### Data on CaF2 (fluorite): band gap versus strain along [110] under uniaxial stress

The search described below seeks the strain along [110] under uniaxial stress at which CaF2 (fluorite) has a band gap of 10.496 eV, within 0.004 eV, with every run done with G0W0@PBE in VASP. The crystal structures used here had been relaxed beforehand with r2SCAN. Runs are available at -1.5, -0.75, 0, +0.75 and +1.5 % and at no other settings, which means the setting in question can only be one of these.

The first run, at 0 %, gives 10.527 eV. This is too high, and since one run alone does not show which way to go, a second run is made at -0.75 %, giving 10.537 eV.

A straight line through the last two runs reaches the target at about +2.32 %, so the nearest available setting, +1.5 %, is taken next and gives 10.467 eV. Drawing a straight line through the two most recent points puts the target at roughly +0.57 %, and the run at +0.75 %, the nearest available setting, yields 10.498 eV. The result is within the tolerance of the target, which concludes the search.

For reference, the runs discussed so far are listed below in chronological order.

```
strain (%)  band gap (eV)
0                  10.527
-0.75              10.537
1.5                10.467
0.75               10.498
```